# The density of V2CN (P4/mmm) as a function of the biaxial strain in the (110) plane

To determine the biaxial strain in the (110) plane at which V2CN (P4/mmm) attains a density of 5.99 g/cm³, within 0.01 g/cm³, a series of PBE calculations was carried out in VASP. Only the settings -2.4, -1.6, -0.8 and 0 % can be examined, as the runs are restricted to these values.

The first calculation, at −1.6 %, gives 6.15 g/cm³.
Because stretching a crystal usually lowers its density, a result that is too high points to the side of the range where 0 % lies, and the run at that setting gave 6.00 g/cm³.
This lies within the tolerance, and the search ended there.